### Choosing one of the crystals that contain yttrium by its elastic constant C11

The question here was which of the 11 crystals that contain yttrium reaches an elastic constant C11 of 338.7 GPa to within 10.0 GPa. I used PET-OMat-S in UPET and calculated the candidates one after the other. For each candidate, the formation energy is known from earlier calculations, as shown in the following table.

```
candidate  structure  formation energy (eV/atom)
LaY2           P-6m2                       0.026
GdYAs2          R-3m                      −1.550
YSc7N8        P4/mmm                      −1.917
YScAl2N4         R3m                      −1.389
YMgInAu        F-43m                      −0.576
Y3V3Tl2C2      P-4m2                      −0.100
YNbSN2         P-6m2                      −1.366
YSc3InN5         R3m                      −1.448
Y2Sc4GaN7        R3m                      −1.587
Na3CaYS4       P-43m                      −1.365
Y2Pt2BiSb        R3m                      −1.113
```

I chose the next candidate based on earlier results for crystals that contain yttrium, where a higher formation energy usually comes with a lower elastic constant C11. The first candidate I calculated was YMgInAu, and its elastic constant C11 came out as 79.5 GPa. This was too low, so I chose a crystal with a lower formation energy next: YSc7N8, whose formation energy is −1.917 eV/atom. It gave 383.0 GPa. From a linear estimate based on the last two results, the target should lie near a formation energy of −1.721 eV/atom. The closest remaining candidate was Y2Sc4GaN7, at −1.587 eV/atom, which gave 340.9 GPa. This crystal is the one I was looking for, so the search ended there.